Using UPET with PET-OMAD-S, we calculate the isotopically pure lattice thermal conductivity at 300 K of one candidate at a time until one of the 8 crystals that contain germanium comes within 1.0 W/(m K) of 4.1 W/(m K).

From earlier calculations we already know the transverse speed of sound of every candidate. These values are collected in the following table.

```
candidate      structure  transverse speed of sound (km/s)
Mg3ZnGe2O8          R-3m                              4.38
Si4GeSn            I-4m2                              3.16
Ge11Pb3              R3m                              1.87
CdAg2GeSe4         I-42m                              1.58
NbRhGe      half-Heusler                              2.99
Si9Ge                I-4                              4.31
GeTe                 R3m                              2.08
Si3Ge11              R3m                              2.98
```

Among crystals that contain germanium, a higher transverse speed of sound has mostly gone with a higher isotopically pure lattice thermal conductivity at 300 K in earlier results. This tells us where to look first.

1. We start with Si4GeSn. Its isotopically pure lattice thermal conductivity at 300 K is 29.7 W/(m K).
2. The result is above the target, so the next candidate should have a lower transverse speed of sound. We take CdAg2GeSe4, whose transverse speed of sound is 1.58 km/s, and get 0.7 W/(m K).
3. From the last two results, a straight line suggests a transverse speed of sound of roughly 1.77 km/s. Among the candidates still open, Ge11Pb3 is closest with 1.87 km/s. It gives 3.6 W/(m K).

That is within the tolerance, so this crystal is the one we wanted.